# Searching crystals of 5 elements for a given effective hole mass

Goal: an effective hole mass of 0.428 mₑ, with a tolerance of 0.080 mₑ. Candidates: 10 crystals of 5 elements. Method: r2SCAN in VASP, one crystal per run.

Known from earlier calculations, the minimum direct gap values of the candidates are as follows.

| candidate | minimum direct gap (eV) |
|---|---|
| Al3B3SbP2N3 (P31m) | 0.88 |
| LaLuYScO6 (R3) | 4.42 |
| LuNbSiGeO8 (I-4m2) | 3.48 |
| HfSiGe2Sn4O16 (Fmmm) | 2.13 |
| NaGaHg2Se3S (Cm) | 0.73 |
| YAlGaInO6 (R3) | 3.60 |
| ZnCuAgSiS4 (I-4) | 1.56 |
| KBe2BCl2O3 (R32) | 6.40 |
| Cs2SnPbBr2Cl4 (I4/mmm) | 1.36 |
| ZnCd3HgTe4Se (C222) | 0.74 |

For crystals of 5 elements, a larger minimum direct gap has mostly come with a larger effective hole mass in earlier results, and the choice uses this.

ZnCuAgSiS4 comes first, with an effective hole mass of 0.594 mₑ.

The last result is above the target, so the search moves to a smaller minimum direct gap. Al3B3SbP2N3, with 0.88 eV, gives 0.392 mₑ.

Done in two runs: this crystal is the one that was looked for.